# The product of resistivity and mean free path as a selection criterion for crystals with the Heusler structure

The task is to find, among 10 crystals with the Heusler structure, one with a product of resistivity and mean free path of 11.5 ×10⁻¹⁶ Ω m² ± 0.4 ×10⁻¹⁶ Ω m². Candidates are calculated one after another with PBEsol in GPAW.

The table below summarises the volume per atom for each candidate, taken from earlier calculations.

```
candidate  volume per atom (Å³)
LiGa2Ir                  13.723
LiY2Ru                   20.249
TiNbAl2                  16.083
Li2MgPb                  19.124
Al2RhIr                  13.348
AlCu2Ag                  13.528
TiNbRu2                  14.806
Al2PtIr                  13.946
LiRuPb2                  18.735
Al2CuIr                  13.324
```

The choice of candidates is guided by a trend seen in earlier results for crystals with the Heusler structure: where the volume per atom is larger, the product of resistivity and mean free path is mostly larger as well.

The first candidate is AlCu2Ag, with a product of resistivity and mean free path of 7.6 ×10⁻¹⁶ Ω m².

The value is too low, so the search turns to a larger volume per atom: TiNbAl2, at 16.083 Å³, gives 9.3 ×10⁻¹⁶ Ω m².

Assuming a linear relation through the last two results, the target corresponds to a volume per atom of about 19.389 Å³. The remaining candidate closest to this is Li2MgPb, with a volume per atom of 19.124 Å³, and it yields 17.9 ×10⁻¹⁶ Ω m².

Since the value is too high, the next crystal should have a smaller volume per atom. The choice is LiRuPb2, at 18.735 Å³, and it yields 13.9 ×10⁻¹⁶ Ω m².

The search is concluded at this step. Given the rule that guided it and the values obtained, the volume per atom sought lies between 16.083 Å³ and 18.735 Å³. Among the candidates that have not been tried, there is none in this range. For comparison, the closest result was that of TiNbAl2, at 9.3 ×10⁻¹⁶ Ω m², after four runs in total.